The task is to find, among 9 cadmium-doped crystals, one with a change in volume per atom of 1.93 %, within 0.09 %. Candidates are calculated one by one with MACE-MPA-0 in MACE.

Earlier calculations give the distance to the site's neighbours of each candidate:

| candidate | crystal structure | defect | mean distance to neighbours (Å) |
|---|---|---|---|
| GaAl3N4 | Pm | Cd-doped, cell of 32 atoms | 2.200 |
| InAuPd2Sn | P3m1 | Cd-doped, cell of 30 atoms | 2.959 |
| In2Ni3S2 | R-3m | Cd-doped, cell of 28 atoms | 2.824 |
| Ga2CS | P3m1 | Cd-doped, +2% biaxial strain in the (0001) plane, cell of 36 atoms | 2.328 |
| Sc4C3 | I-43d | Cd-doped, cell of 28 atoms | 2.342 |
| Pt2Bi3Sb | R-3 | Cd-doped, cell of 24 atoms | 2.943 |
| AlAgO2 | P6_3/mmc | Cd-doped, cell of 32 atoms | 2.176 |
| Pt | fcc | Cd-doped, cell of 27 atoms | 2.816 |
| MgMnMo2N4 | P-3m1 | Cd-doped, cell of 32 atoms | 2.304 |

Earlier data on cadmium-doped crystals help here. Those with a larger distance to the site's neighbours tend to have a smaller change in volume per atom. So the distance to the site's neighbours points to the next candidate.

1. The first candidate is Cd-doped Sc4C3. Its change in volume per atom comes out at −0.08 %.
2. The last result is too low. So a crystal with a smaller distance to the site's neighbours is next: Cd-doped AlAgO2, with 2.176 Å. It gives 4.21 %.
3. By a linear estimate the target lies at a distance to the site's neighbours near 2.264 Å. Among those left, Cd-doped MgMnMo2N4 is closest (2.304 Å). Its result: 1.59 %.
4. Too low. Next comes a crystal with a smaller distance to the site's neighbours, Cd-doped GaAl3N4 (2.200 Å). Result: 2.37 %.

After four runs, no crystal was found. The wanted crystal should have a distance to the site's neighbours from 2.200 Å to 2.304 Å. This follows from the results and from the rule that guided the search. None of the remaining candidates falls in that window. The nearest value came from Cd-doped MgMnMo2N4: 1.59 %.